**Matching a wanted effective electron mass across sheets that contain magnesium**

Using VASP with PBE+D3(BJ), the workflow calculates the effective electron mass of 11 sheets that contain magnesium one by one until it finds a value of 0.358 mₑ, within 0.020 mₑ.

As a starting point, the workflow draws on earlier calculations of the minimum direct gap, listed here for every candidate.

| candidate | form | minimum direct gap (eV) |
|---|---|---|
| MgI2 | single layer | 4.1 |
| Mg4H2O5 | 2 layers | 2.6 |
| MgZnCl4 | 3 layers | 4.4 |
| MgIn2Se4 | 2 layers | 0.6 |
| MgAl2S4 | 2 layers | 2.3 |
| MgH2O2 | 2 layers | 3.4 |
| MgCd2Cl6 | 3 layers | 3.9 |
| MgCdH4O4 | single layer | 2.6 |
| Mg2ZnCl6 | 2 layers | 5.0 |
| MgPb3I8 | 2 layers | 2.6 |
| MgHgI4 | 2 layers | 1.8 |

The choice is guided by earlier results for sheets that contain magnesium, where the effective electron mass is mostly larger when the minimum direct gap is larger.

Starting the search, Mg2ZnCl6 is calculated first and gives 0.578 mₑ.

Since the result lies above the target, a crystal with a smaller minimum direct gap is taken next: MgCd2Cl6, at 3.9 eV, which gives 0.408 mₑ.

From the last two points, a linear estimate suggests a minimum direct gap of roughly 3.6 eV. The candidate nearest to this is MgH2O2, with 3.4 eV, and its result is 0.768 mₑ.

The result for MgH2O2 moved away from the target, against the rule of thumb, which shows that minimum direct gap is not all that matters. The search continues. With the last result too high, MgIn2Se4 is chosen next for its smaller minimum direct gap of 0.6 eV. Its calculation gives 0.123 mₑ.

Following a straight line through the previous two results, the target should lie at a minimum direct gap near 1.6 eV. Of the crystals not yet calculated, MgHgI4 (1.8 eV) is closest, giving 0.367 mₑ.

Since the result lies within the tolerance around the target of 0.358 mₑ, this crystal is the one sought, and the search is complete.